## Searching crystals of space group Amm2 for a wanted formation energy

Out of 11 crystals of space group Amm2, which one has a formation energy of -0.7945 eV/atom (within 0.1000 eV/atom)? To find out, we calculated the formation energy for the candidates one after the other, using SevenNet-0 in SevenNet.

Here are the mean nearest-neighbour distances of all the candidates, as found in earlier calculations.

```
candidate   mean nearest-neighbour distance (Å)
NaLaPb2O6                                 2.219
Ba2HfTiO6                                 2.146
LaTaPb2O6                                 2.086
MgSiSnO5                                  1.885
BaCaHf2O6                                 2.161
MnFeNi9Pt                                 2.468
Mg3ZnS3O                                  2.181
BaCaZr2O6                                 2.180
BaCaTi2O6                                 2.030
Hf2VRu3Si3                                2.526
TiTaNbN3                                  2.206
```

To pick candidates, we used a trend from earlier results for crystals of space group Amm2. There, a larger mean nearest-neighbour distance mostly comes with a higher formation energy. First we calculated BaCaHf2O6: -3.3710 eV/atom. This is lower than we want, so we went to Hf2VRu3Si3, whose mean nearest-neighbour distance of 2.526 Å is larger. We get -0.8301 eV/atom. This crystal fits the target of -0.7945 eV/atom, and the search ends after two runs.